The aim is a crystal among 11 crystals that contain oxygen whose mean nearest-neighbour distance is 2.0061 Å, within 0.0200 Å. The mean nearest-neighbour distance is obtained with SevenNet-l3i5 in SevenNet for one candidate after another.

For each candidate, the mean atomic mass is known in advance:

| candidate | structure | mean atomic mass (u) |
|---|---|---|
| TiSi2SnO8 | I-4m2 | 29 |
| MgZn3O4 | R3m | 36 |
| SrCaTi4Pb2O12 | I4/mmm | 46 |
| ZrRuPb2O6 | Fm-3m | 70 |
| TiBO3 | R-3c | 21 |
| Li4AlGa2InO8 | C2 | 27 |
| Mg2ZrTiO6 | Fm-3m | 28 |
| TiSiO4 | P2_1/c | 23 |
| SiGeO4 | Pmma | 27 |
| Ba2NbInO6 | Fm-3m | 58 |
| MgO | Pm-3n | 20 |

For crystals that contain oxygen, earlier results link the mean atomic mass to the mean nearest-neighbour distance: where the mean atomic mass is higher, the mean nearest-neighbour distance is mostly larger. The choice of candidates follows this.

1. The first candidate is Ba2NbInO6, with a mean nearest-neighbour distance of 2.2300 Å.
2. The result exceeds the target. SrCaTi4Pb2O12, whose mean atomic mass is lower at 46 u, follows and gives 2.1232 Å.
3. A linear estimate from the last two results gives a mean atomic mass of about 33 u. Of the remaining candidates, MgZn3O4 (36 u) is closest. It yields 1.9984 Å.

This is the crystal sought. The search took three runs.